Selecting one of the crystals of three elements by density

Which of 10 crystals of three elements has a density of 11.77 g/cm³, within 0.30 g/cm³? I calculated the density with PBEsol in Quantum ESPRESSO 7.5, one candidate at a time.

For all candidates, the mean atomic mass was known beforehand. It is listed here.

| candidate | mean atomic mass (u) |
|---|---|
| TaWMo (Fmm2) | 153.58 |
| InNiCu (P3m1) | 79.02 |
| MgSb2O6 (P4_2/mnm) | 40.42 |
| WMo3N2 (Imm2) | 83.28 |
| KMgH3 (cubic perovskite) | 13.29 |
| Zn2Cd3S5 (Cm) | 62.83 |
| ZrCoAs (half-Heusler) | 75.03 |
| RbK5Br6 (C2/m) | 63.37 |
| CoCu2Sn (Heusler) | 76.18 |
| NbCrN2 (R-3m) | 43.23 |

Among crystals of three elements, earlier results show that those with a higher mean atomic mass mostly have a higher density. I used this to guide the choice.

A first run for TaWMo gives 15.85 g/cm³. Since the result is too high, the next candidate has a lower mean atomic mass. I chose InNiCu (79.02 u), which gives 9.46 g/cm³. Since the result is too low, the next candidate has a higher mean atomic mass. I chose WMo3N2 (83.28 u), which gives 11.66 g/cm³. So this is the crystal that the search was meant to find, reached after three runs.